### VSe (Cmcm) and strain along [010] under uniaxial stress: a step-by-step search for a wanted volume per atom

Suppose we want the volume per atom of VSe (Cmcm) to be 16.676 Å³, within 0.020 Å³. At which strain along [010] under uniaxial stress does this happen? We find out through calculations with PBEsol, run in GPAW. Only -1.5, 0, +1.5 and +3 % are available as settings for the runs, and any answer must be chosen from among them.

The first run is made at 0 % and gives a value of 16.799 Å³.

With a value that is too high, we can use what physics tells us to pick the next setting. In this case stretching a crystal usually gives it more volume, which points toward −1.5 %, and that setting gives 16.677 Å³.

This is close enough to 16.676 Å³ to count as a match, so no further runs are needed. In total we made two runs.